# Which of the films that contain cobalt has the wanted density of states near the Fermi level

Which of 12 films that contain cobalt has a density of states near the Fermi level of 1.283 states/eV per atom, within 0.030 states/eV per atom? The density of states near the Fermi level is calculated for one candidate at a time, with PBE in Quantum ESPRESSO. For each candidate, earlier calculations provide the mean nearest-neighbour distance. These values are given in the table.

```
candidate       crystal structure                     film  mean nearest-neighbour distance (Å)
CoSi2(111)               fluorite                   18.6 Å                                2.311
Zr4CoAu(100)                 I422                   13.3 Å                                2.689
Fe2CoNi(100)               I4/mmm                    3.6 Å                                2.423
AlCoNi3Pt(100)                  –  13 Å, Al at the surface                                2.500
MnAlCoCu(110)                P4mm                    6.3 Å                                2.473
Fe3Co2Ni(110)              P4/mmm                    4.1 Å                                2.373
CoAuSi2(010)               Pmn2_1                    5.5 Å                                2.331
MnCoGe(11-20)            P6_3/mmc                    6.1 Å                                2.442
CoAuGe2(100)               Pmn2_1                    5.5 Å                                2.379
HfCoSi(110)          half-Heusler                   10.2 Å                                2.410
CoNi2Cu3(110)                Pmmm                    8.2 Å                                2.468
VCo2Si(110)               Heusler                    8.0 Å                                2.382
```

For films that contain cobalt, earlier results link the mean nearest-neighbour distance and the density of states near the Fermi level. A larger mean nearest-neighbour distance mostly means a higher density of states near the Fermi level. The choice of candidates follows this rule.

The first candidate is CoNi2Cu3(110). Its density of states near the Fermi level comes out at 0.931 states/eV per atom.

This is under the target. Next is Zr4CoAu(100), with a larger mean nearest-neighbour distance of 2.689 Å. The result is 1.300 states/eV per atom.

The value fits the target within the tolerance. The search ends after two runs.